The question here is at which pressure the density of Zn4CdTe5 (I-4m2) reaches 6.35 g/cm³, within 0.03 g/cm³, and we answer it with PBEsol calculations in VASP. We're limited here, because the only settings available for a run are 0, 2, 4 and 6 GPa.

The first run is at 0 GPa, and it comes out at 5.77 g/cm³. What we have so far is too low. Physics helps here: pressure raises the density. Following that, the next setting is 4 GPa, and it gives 6.19 g/cm³.

Drawing a straight line through the last two points puts the target near 5.5 GPa, so we go to 6 GPa, the closest available setting, and get 6.36 g/cm³. So we have hit the target of 6.35 g/cm³ within the tolerance, and it took three runs in total.